Calculations with revTPSS in VASP 6.6.1 determine the biaxial strain in the (0001) plane at which the mean nearest-neighbour distance of Ti (hcp) comes to 2.851 Å, within 0.001 Å. Runs are available only at 0, +0.8, +1.6 and +2.4 %.

The first run, at 0 %, gives 2.855 Å.
With the extreme setting, the first result was too high. The search therefore continued on the one remaining side with +1.6 %, which gave 2.848 Å.
A linear estimate points to roughly +0.91 %, so the next run is at the nearest setting, +0.8 %. It gives 2.851 Å.
The value is close enough to the target, so no further run is needed. The search took three runs.